Mean nearest-neighbour distance of SrCaCu2O4 (P4/mmm) as a function of biaxial strain in the (001) plane

The workflow varies the biaxial strain in the (001) plane for SrCaCu2O4 (P4/mmm). It stops when the calculated mean nearest-neighbour distance is within 0.001 Å of 2.086 Å. All runs use PBEsol in Quantum ESPRESSO 7.5. The available settings are limited to -0.5, 0, +0.5 and +1 %.

Run one uses 0 %. It yields 2.079 Å. The current value is too low. It is known that stretching a crystal usually moves its atoms apart. The search therefore moves to +1 %, which gives 2.096 Å. A straight line through the last two runs reaches the target at about +0.41 %. The nearest available setting is +0.5 %. The run at +0.5 % gives 2.087 Å. This meets the tolerance. The workflow ends the search.